## Finding the pressure that gives In3Ag3Bi2 (Pm) a target change in volume per atom

At what pressure does the change in volume per atom of In3Ag3Bi2 (Pm) come to -4.9 %, within 0.3 %? To find out, we ran PBEsol calculations in VASP at several settings. The calculations can only be carried out at 1.5, 3, 4.5 and 6 GPa, so the answer has to come from among these settings.

At 4.5 GPa, the first calculation yields -7.1 %. That is below the target. To see which way the value moves, we also ran at 6 GPa and obtained -8.8 %. Drawing a straight line through the last two results puts the target near 2.6 GPa, so we run at 3 GPa, the closest setting available, and get -5.1 %. The result is within the tolerance, which completes the search after three runs.

Here is the full list of runs from this page, kept in the order we ran them.

```
pressure (GPa)  change in volume (%)
4.5                             -7.1
6                               -8.8
3                               -5.1
```